**Identifying a crystal with a prescribed formation energy among crystals of space group C222 that contain gold**

The question considered here is which of 12 crystals of space group C222 that contain gold reaches a formation energy of -0.0404 eV/atom to within 0.0070 eV/atom. Calculations in GPAW with PBEsol address it, candidate by candidate.

The volume per atom of each candidate is known from earlier calculations and is listed in the following table.

```
candidate	volume per atom (Å³)
AuPdSn4Sb4	24.60
AgAuSn8	24.81
In8CuAu	23.25
NiAuSn8	23.43
TiAl8Au3	17.48
AgAuBi8	29.02
AuPdSn8	24.09
CoAuSn8	23.09
CuAuSn8	24.00
AuSn8Sb	26.54
CdAuPb8	28.73
Al8Cu2AgAu	16.00
```

Among crystals of space group C222 that contain gold, a larger volume per atom has generally been found to accompany a higher formation energy in earlier results. The selection of candidates is guided accordingly. As the first candidate, CoAuSn8 is calculated, yielding a formation energy of -0.1313 eV/atom. To raise the result, a candidate with a larger volume per atom is selected, namely CdAuPb8 (28.73 Å³). It yields 0.0132 eV/atom. A straight line through the last two results places the target at a volume per atom of about 26.64 Å³. Of the remaining candidates, AuSn8Sb comes nearest, with 26.54 Å³, and it gives -0.0206 eV/atom. Linear estimation from the two latest results indicates a volume per atom of about 25.26 Å³. Of those remaining, AgAuSn8 (24.81 Å³) is the nearest, and it gives -0.0700 eV/atom. The guiding rule, applied to the results gathered so far, confines the volume per atom of the wanted crystal to the range from 24.81 Å³ to 26.54 Å³. No candidate that remains untried lies in that range, and the search accordingly concludes after four runs. Of the crystals examined, AuSn8Sb came closest, with -0.0206 eV/atom.